The target is a band gap of 1.88 eV for LiYPCl (R3m), with an accepted deviation of 0.01 eV. The required biaxial strain in the (0001) plane is found from a series of LDA calculations in FLEUR MaX-R8.1. Prior to these calculations, all structures were relaxed with PBE+D3(BJ). Calculations can be performed only at 0, +0.75, +1.5 and +2.25 %.

At 0 %, a value of 1.77 eV is obtained in the first run. With the first run made at a limit of the range and its value too low, settings on only one side are left for consideration. +1.5 % is selected next. The result is 1.89 eV. With this result inside the tolerance, the search is complete after two runs. The setting at which exactly 1.88 eV would be reached is estimated at about +1.375 % by interpolating between the runs.